Of 12 films with (110) faces, which reaches an ionisation energy of 5.6 eV, within 0.1 eV? Calculations with HSE06 in VASP answer this, one candidate at a time. The structures used here were relaxed with PBE in advance. The table gives the band gap of every candidate from earlier calculations.

```
candidate        crystal structure                    film  band gap (eV)
Ge2N2O(110)                   Imm2                   8.8 Å          2.972
CsI(110)                 CsCl type                  13.2 Å          4.277
LiInTe2(110)                 I-42d                   6.9 Å          2.430
BSb(110)                         –  8 Å, Sb at the surface          0.962
MgSnPb4S6(110)                P2/m                  10.8 Å          1.177
HfC(110)               zinc blende                   3.6 Å          1.292
TiSnS4(110)                   Imma                   5.1 Å          1.794
AlN(110)               zinc blende                   6.2 Å          3.669
ScAuSn(110)           half-Heusler                   9.2 Å          0.178
InP(110)                         –   8 Å, P at the surface          1.930
SiS2(110)                    I-42d                  13.4 Å          3.524
Na6HgPb2O6(110)                  –  7 Å, Pb at the surface          2.345
```

Within films with (110) faces, earlier results show band gap and ionisation energy mostly rising together, a larger band gap with a higher ionisation energy. This guides the search. The search starts with HfC(110), which gives 4.2 eV. The result lies below the target, so Ge2N2O(110) is tried next, as its band gap is larger (2.972 eV). It gives 7.7 eV. The last two results, joined by a straight line, suggest a band gap of about 1.964 eV. The nearest candidate still available is InP(110) at 1.930 eV. It gives 5.6 eV. The result is within the tolerance. This crystal is the one sought, found after three runs.